Searching crystals of space group R3m for a chosen bulk modulus

The target is a bulk modulus of 134.66 GPa, with a tolerance of 4.00 GPa. There are 9 crystals of space group R3m to choose from. We calculate them one at a time, with MACE-MPA-0+D3(BJ) in MACE.

Here is a table of the formation energy for all candidates. The values come from earlier calculations.

| candidate | formation energy (eV/atom) |
|---|---|
| Ga2TeSe | −0.446 |
| MgZn4O5 | −1.822 |
| MgZn2CdO4 | −1.753 |
| Al5SbAs2P2 | −0.379 |
| YSc3GaN5 | −1.641 |
| Ga5SbAs2P2 | −0.277 |
| In5SbAs2P2 | −0.128 |
| In8Se7S | −0.516 |
| Sb3AsTe5S | −0.132 |

The formation energy is a good guide here. For crystals of space group R3m, earlier results show that a higher formation energy mostly means a lower bulk modulus. We choose candidates with this in mind.

We start with In8Se7S. The calculation gives 30.10 GPa.

The target is higher than this. We move to a crystal with a lower formation energy. That is MgZn4O5, at −1.822 eV/atom. The result is 135.59 GPa.

That is a match. The crystal meets the target of 134.66 GPa, and the search ends after two runs.